At which biaxial strain in the (001) plane does the c-axis Drude plasma energy of NbC (rock salt) come to 7.575 eV, to within 0.006 eV? We answer this question with PBEsol calculations in the unnamed code. The search is restricted to the settings at which runs can be performed, namely -1.6, -0.8, +0.8 and +1.6 %.

We begin at -1.6 %, which yields 7.614 eV.

The first run was made at the extreme setting, and the value obtained is too high. Only settings on one side remain, so +0.8 % is taken next. It gives 7.495 eV.

From a linear estimate based on the last two runs, the target should be reached at about -0.81 %. The run at -0.8 %, the nearest possible setting, gives 7.571 eV.

The result therefore meets the target within the tolerance. In total, three runs were needed.

We now collect the runs described above in a single table, keeping the order in which they were made.

```
strain (%)	c-axis Drude plasma energy (eV)
-1.6	7.614
0.8	7.495
-0.8	7.571
```